A mean nearest-neighbour distance of 2.2795 Å, within 0.0300 Å, was sought among 11 crystals of three elements by calculating one candidate at a time with PBEsol+SOC in VASP 6.6.1.

The mean atomic mass of each candidate is already known and is listed below.

```
candidate                  mean atomic mass (u)
SnPbTe2 (R-3m)                            145.3
Mo2AsN (P-6m2)                             70.2
TaAgO3 (cubic perovskite)                  67.4
ZrMoN2 (P-3m1)                             53.8
Mg5ZnTe6 (P-31m)                           79.4
ZrTaC2 (P4/mmm)                            74.0
NbAlC2 (P-6m2)                             36.0
HgZnTe2 (P-4m2)                           130.3
MgAuSn (half-Heusler)                     113.3
ZnCdTe2 (P-4m2)                           108.2
LiIn2Ru (Heusler)                          84.4
```

For crystals of three elements, earlier results indicate that the mean nearest-neighbour distance is mostly larger where the mean atomic mass is higher. This was taken into account when the candidates were chosen.

The first candidate is ZnCdTe2, whose mean nearest-neighbour distance was calculated as 2.6859 Å. This result is too high, so a candidate with a lower mean atomic mass was taken next: TaAgO3, with a mean atomic mass of 67.4 u. It gave 2.1418 Å. Drawing a straight line through the last two results gives a mean atomic mass of about 77.7 u. Calculation of Mg5ZnTe6, the nearest remaining candidate at 79.4 u, yielded 2.9171 Å. The two most recent results, joined by a straight line, point to a mean atomic mass of roughly 69.5 u. Mo2AsN, with 70.2 u, is the nearest remaining candidate, and its calculation gave 2.2806 Å. Since the result corresponds to the target of 2.2795 Å, this crystal was taken as the one sought.